The following question is considered: which of 11 crystals that contain germanium has a band gap of 0.96 eV, within 0.04 eV? The band gap is obtained with HSE06 in VASP, one candidate after another. Relaxation of the crystal structures had been carried out with PBEsol before the present calculations were made.

For all candidates the mean atomic mass is known in advance. The values are given in the following table.

```
candidate           mean atomic mass (u)
Au2GeS3 (Cc)                          94
Si7GeSn4 (Pm)                         62
HgGeSe (P2_1/m)                      117
SiGeSn2O8 (Imm2)                      39
Ge4SnTe2S3 (R3m)                      76
SiGe5 (P3m1)                          65
Ba2GePbO6 (P4/mmm)                    65
Si3Ge7 (R3m)                          59
Sc2GeTe3Se (Imm2)                     89
Ca4GeBr4 (P-43m)                      61
Ge5Te2Se2S (P1)                       81
```

In earlier results for crystals that contain germanium, the band gap mostly falls as the mean atomic mass rises, a higher mean atomic mass going with a smaller band gap. This trend guides the selection.

For the first candidate, Sc2GeTe3Se, the calculation gives 0.69 eV. Since the value falls short of the target, a candidate with a lower mean atomic mass is chosen, namely Ge5Te2Se2S (81 u). The calculation yields 0.44 eV. For Ge5Te2Se2S, the result departs from the target instead of approaching it. The mean atomic mass therefore cannot be the sole guide, and the search goes on. To raise the result, a crystal with a lower mean atomic mass is required, and SiGe5, with 65 u, is selected. It gives 0.98 eV. The target of 0.96 eV is met within the tolerance, and the search among the crystals ends here.